# Finding the number of layers that sets the minimum direct gap of WTe2 (R3m)

The target is a minimum direct gap of 0.86 eV for WTe2 (R3m), with a tolerance of 0.01 eV. The number of layers is varied, and each setting is calculated with LDA in PySCF. These calculations start from structures relaxed with a different method, rVV10. Only the values 1, 2, 3 and 4 layers can be sampled in the calculations.

A first run at 2 layers yields 0.92 eV. This is too high. One run does not show which way to go, so a second run is made at 1 layer. It gives 1.00 eV. The step was in the wrong direction. Going the other way, to 4 layers, gives 0.79 eV. Since the target falls between the values at 2 layers and 4 layers, the next run is at 3 layers. It gives 0.85 eV. This is within the tolerance of the target. The search ends here.